Mean nearest-neighbour distance of WMo (Cmmm) tuned by thickness of a film with (010) faces

The question was at which thickness of a film with (010) faces the mean nearest-neighbour distance of WMo (Cmmm) came to 2.6876 Å, within 0.0060 Å. This was answered by r2SCAN calculations in the unnamed code. The runs were limited to 4.5, 9, 13.5 and 18 Å. No other settings were possible.

Started at 18 Å. Result: 2.6978 Å. The first run had used a setting at one end of the range, and its result was too high. Only settings on one side were left, so 9 Å came next. It gave 2.6687 Å. Between 9 Å and 18 Å the result crossed the target, so 13.5 Å was tried next, giving 2.6834 Å. This result was close enough to the target of 2.6876 Å, within the tolerance, and the search was finished.